## Ionisation energy across films that contain oxygen

I used vdW-DF-cx in VASP 6.6.1 to find which of 14 films that contain oxygen reaches an ionisation energy of 8.105 eV. The tolerance was 0.200 eV, and each run covered one candidate. The geometries come from an earlier relaxation with PBE. That is not the method behind the values here. Each candidate's band gap is known from earlier calculations, as follows:

| candidate | crystal structure | film | band gap (eV) |
|---|---|---|---|
| MgTiO3(0001) | R-3 | 18.7 Å | 2.1 |
| Cu2O(111) | Pn-3m | 12.5 Å | 0.4 |
| HfTiO4(010) | Pc | 15.0 Å | 2.8 |
| HfO2(001) | rutile | 19.4 Å | 3.4 |
| SiO2(001) | P4_12_12 | 8.8 Å | 3.5 |
| HfSnO4(101) | I4_1/amd | 9.7 Å | 1.9 |
| YNbO4(001) | P2/c | 10.6 Å | 3.4 |
| In2O3(010) | Pbcn | 11.2 Å | 0.2 |
| SiGeO4(110) | C222_1 | 15.2 Å | 3.9 |
| AlPO4(001) | P2_1 | 9.0 Å | 3.8 |
| ZnO(10-10) | wurtzite | 8.5 Å | 1.0 |
| ZrO2(100) | P4_2/nmc | 5.4 Å | 2.6 |
| LaYO3(11-20) | P3m1 | 7.6 Å | 2.4 |
| MgPbO2(100) | P4/nmm | 6.4 Å | 2.1 |

For films that contain oxygen, earlier results link the two properties. Those with a larger band gap mostly have a higher ionisation energy. I picked candidates on that basis. The search began with In2O3(010). That gives 6.498 eV. That is too low. So the next candidate has a larger band gap: HfSnO4(101), at 1.9 eV. It gives 6.483 eV. The rule of thumb doesn't hold for HfSnO4(101). Its result moved away from the target, so band gap is not the whole story. Since the value is below the target, a crystal with a larger band gap comes next. HfO2(001), whose band gap is 3.4 eV, yields 5.765 eV. HfO2(001) took the result further from the target. That shows the band gap is only a rough guide. To bring the value up, SiGeO4(110) with a larger band gap (3.9 eV) is calculated next: 8.347 eV. A straight line through the last two points suggests a band gap of about 3.9 eV. So I took AlPO4(001), at 3.8 eV, the closest remaining match. That gives 7.910 eV. So this is the crystal that meets 8.105 eV.